An electron affinity of 2.380 eV, to within 0.080 eV, is the aim of a search among 16 films that contain lead. Candidates are calculated one at a time with PBE in GPAW 26.7.0. The table below lists the band gap of the candidates as known from earlier calculations.

```
candidate          crystal structure    film  band gap (eV)
PbF2(111)                   fluorite  13.8 Å            4.2
Pb5Se2S3(010)                   Immm  12.2 Å            1.2
Ge2SnPb(11-20)                  P3m1   4.5 Å            0.4
K2SiPbTe4(010)                  C2/m   6.3 Å            0.2
PbSbAsO6(11-20)                 P312   5.2 Å            2.7
SnPb3Te3Se(110)               P4/mmm   6.4 Å            0.9
Ca2PbF6(10-10)                 P-3m1  13.9 Å            4.7
GePb2C(11-20)                    R3m   4.1 Å            0.5
K2Si2Pb2O7(10-10)                P-3   9.9 Å            3.2
SnPb4Te4Se(100)                 Imm2   4.6 Å            0.9
SnPb2TeS2(11-20)                P3m1   8.7 Å            1.0
GePb(110)                zinc blende   4.6 Å            0.3
SnPbSe2(100)                  P4/nmm   4.3 Å            1.3
CsPbI3(010)                     Pnma   9.8 Å            2.8
SnPb2SeS2(010)                    Cm   8.5 Å            1.1
PbS(001)                   rock salt  15.0 Å            0.8
```

Earlier results for films that contain lead show that a larger band gap mostly goes with a smaller electron affinity. This is used to guide the choice.

1. SnPb2SeS2(010) is calculated first and yields 3.220 eV.
2. This is too high, so a crystal with a larger band gap is taken next: PbSbAsO6(11-20), with 2.7 eV. It gives 3.981 eV.
3. The value obtained for PbSbAsO6(11-20) does not follow the expected tendency and moves away from the target. The band gap alone is thus not decisive, and the search proceeds. Since the target has been exceeded, Ca2PbF6(10-10) is chosen for its larger band gap of 4.7 eV, and it gives 1.959 eV.
4. Linear estimation from the last two results gives a band gap of about 4.3 eV. The nearest remaining candidate, PbF2(111) (4.2 eV), is calculated and gives 2.344 eV.

The crystal sought is thus found after four runs.